I want the biaxial strain in the (0001) plane at which AlMo3C2 (P6_3/mmc) has an in-plane stress of 5.8 GPa, to within 0.7 GPa. To find it, I run PET-OMAD-S calculations in UPET 0.3.1. Runs are only possible at -2.4, -1.2, +1.2 and +2.4 %.

At +1.2 % I obtain 3.2 GPa.

With the value too low, I use the fact that more stretching needs more tensile stress and pick +2.4 % next. This gives 5.9 GPa. I am now within the tolerance of the target and stop after two runs.